Runs with PBE in VASP 6.6.1 are used to find the pressure at which Mn3Al6NiCu2 (P2/m) reaches a density of 5.650 g/cm³. A deviation of up to 0.010 g/cm³ is accepted. Runs are possible only at 0, 1.5, 3, 4.5 and 6 GPa.

First run: at 0 GPa, the value is 5.462 g/cm³. The current value is too low. The next setting follows from physics, because pressure raises the density. We choose 3 GPa. It yields 5.585 g/cm³. A straight line through the last two runs reaches the target at about 4.6 GPa. The nearest available setting is 4.5 GPa. It gives 5.644 g/cm³. This is within the tolerance of the target, 5.650 g/cm³. The search ends here, after three runs.